# Search among films with (110) faces for a target ionisation energy

The aim is to find, among 13 films with (110) faces, one with an ionisation energy of 5.366 eV, within 0.090 eV. Candidates are calculated one at a time with RPBE in GPAW. All calculations start from structures relaxed with PBEsol. The table below lists the band gap of each candidate, taken from earlier calculations.

| candidate | crystal structure | film | band gap (eV) |
|---|---|---|---|
| MgWO4(110) | I4_1/amd | 9.5 Å | 4.008 |
| PbS(110) | rock salt | 16.7 Å | 0.904 |
| BPC2(110) | P222_1 | 14.3 Å | 0.425 |
| MgCdSe2(110) | I-42d | 10.6 Å | 2.120 |
| AlSb(110) | – | 9 Å, Sb at the surface | 0.740 |
| Al2SbAs(110) | – | 9 Å, As at the surface | 0.868 |
| CdO(110) | zinc blende | 10.8 Å | 0.501 |
| Al2SbP(110) | – | 9 Å, P at the surface | 0.840 |
| ZnTe(110) | zinc blende | 8.6 Å | 2.070 |
| InAlN2(110) | P4/mmm | 8.8 Å | 0.565 |
| GaP(110) | zinc blende | 15.4 Å | 1.200 |
| CdSe(110) | rock salt | 4.0 Å | 0.958 |
| Mg2Si(110) | antifluorite | 4.5 Å | 0.602 |

For films with (110) faces, earlier results indicate that the ionisation energy is mostly higher where the band gap is larger, which informs the choice of candidate.

1. For the first candidate, Mg2Si(110), the result is 3.676 eV.
2. Too low. Next comes MgCdSe2(110), whose band gap is larger at 2.120 eV, and it gives 5.901 eV.
3. A straight line through the last two results puts the target at a band gap of about 1.755 eV. Of those left, ZnTe(110) comes nearest (2.070 eV), and it gives 5.055 eV.

After three runs, no crystal matching the target of 5.366 eV was found. The results and the search rule place the required band gap between 2.070 eV and 2.120 eV. No remaining candidate lies in this interval. Closest so far: ZnTe(110), with 5.055 eV.